To find at which share of Zn replaced by Hg the Young's modulus of ZnTe (zinc blende) comes to 63.23 GPa, within 1.00 GPa, we ran calculations with PBEsol in VASP. Calculations can be run only at the following settings: 0, 25, 50, 75 and 100 %.

Starting at 25 %, the calculation gives 53.60 GPa.
The value is below the target. With only one run it is not yet clear which direction raises it, so the next run is at 75 %, which gives 42.19 GPa.
The value moved away from the target, so the search continues on the other side, at 0 %. It gives 63.24 GPa.
This meets the tolerance, and no further runs are needed.